Volume per atom of BaZrAl2O6 (R32) as a function of pressure

For BaZrAl2O6 (R32), which pressure gives a volume per atom of 10.72 Å³? Within 0.02 Å³ is close enough. Calculations with PBEsol in GPAW will tell. The available settings are 0, 1.5, 3 and 4.5 GPa. No others can be run.

A first calculation at 0 GPa gives 10.84 Å³. The result so far is too high. Physics gives a guide here: pressure lowers the volume per atom. Following it, we choose 1.5 GPa and obtain 10.75 Å³. The value moved towards the target but did not reach it. So we carry on to 3 GPa. It gives 10.66 Å³. We stop here with no setting found. Between the neighbours 1.5 GPa and 3 GPa, the results straddle 10.72 Å³. Neither is within the tolerance. 1.5 GPa is nearest, giving 10.75 Å³. A straight line through both results hits the target at around 2.0 GPa.